Finding the strain along [100] under uniaxial stress that gives Cu4O3 (I4_1/amd) a chosen volume per atom

Which strain along [100] under uniaxial stress gives Cu4O3 (I4_1/amd) a volume per atom of 12.41 Å³, within 0.01 Å³? This is found by calculation, with MACE-MPA-0 in MACE. Calculations are limited to -1.5, -0.75, 0, +0.75 and +1.5 %.

A first run is made at -0.75 %. It gives 12.31 Å³.

The value so far is too low. Since stretching a crystal usually gives it more volume, the next setting is +0.75 %, on the side this points to. It gives 12.38 Å³.

The last two runs, joined by a straight line, point to about +1.39 %. The run is made at +1.5 %, the nearest setting, and gives 12.42 Å³.

That is within the tolerance, so the search ends here.